Data on Rb6AlGaO6 (Cm): volume per atom versus biaxial strain in the (001) plane

This section follows a search for the biaxial strain in the (001) plane that brings the volume per atom of Rb6AlGaO6 (Cm) to 20.133 Å³, with a tolerance of 0.030 Å³, based on MACE-MPA-0 runs in MACE. Runs are available at -3.6, -2.4, -1.2 and 0 % and at no other settings, which means the setting in question can only be one of these.

A first calculation at -1.2 % yields 20.502 Å³. It is known that stretching a crystal usually gives it more volume. With the current value too high, this pointed the search toward -3.6 %, and the run there gave 20.114 Å³. Since the value is within the tolerance, the search ends at this run, having used two runs in total. An interpolation between the runs places the exact value of 20.133 Å³ at roughly -3.48 %.